# Which thickness of a film with (110) faces brings VNiSi (half-Heusler) to the target mean nearest-neighbour distance?

We want the thickness of a film with (110) faces that brings the mean nearest-neighbour distance of VNiSi (half-Heusler) to 2.3196 Å, allowing 0.0010 Å either way. Calculations with PBE in Quantum ESPRESSO 7.5 settle this. The settings we can compute are limited to 3.9, 5.8, 7.8 and 9.7 Å.

At 9.7 Å, the first run gives 2.3237 Å. A first run at the outermost setting gave a value that was too high. The only way to go from there is toward the other end, so we tried 5.8 Å next and got 2.3171 Å.

Since the target falls between the runs at 5.8 Å and 9.7 Å, the next run is at 7.8 Å, in between. That gives 2.3198 Å. This is close enough to the target of 2.3196 Å, and the search ends after three runs.